# Finding the share of Pt replaced by Cu at which PtSi (Pnma) reaches a set lattice parameter a

Problem: at which share of Pt replaced by Cu does the lattice parameter a of PtSi (Pnma) reach 5.487 Å, within 0.006 Å? Calculations with HSE06 in the unnamed plane-wave code answer this. Only the following settings are available: 0, 6.25, 12.5 and 25 %.

A first calculation at 0 % yields 5.597 Å. Result of the first run: too high, at an extreme setting. That leaves the settings on one side only. Next: 12.5 %, which gives 5.533 Å.

Next comes 25 %, the available setting nearest to 21.5 %, where a straight line through the last two runs reaches the target. It gives 5.483 Å. The search therefore ends here, after three runs, with a result close enough to 5.487 Å.